# Finding the pressure at which GeTe (R3m) reaches a target minimum direct gap

We want the pressure at which GeTe (R3m) has a minimum direct gap of 0.534 eV. A tolerance of 0.030 eV is allowed. The runs use r2SCAN in VASP. The available settings are 0, 1.5, 3, 4.5 and 6 GPa. No other values can be run.

We start at 0 GPa. The result is 0.846 eV. The first run used the setting at one end of the range, and its value came out too high. Only settings on one side remain, so 3 GPa is next. It gives 0.521 eV. This meets the target of 0.534 eV. The search took two runs.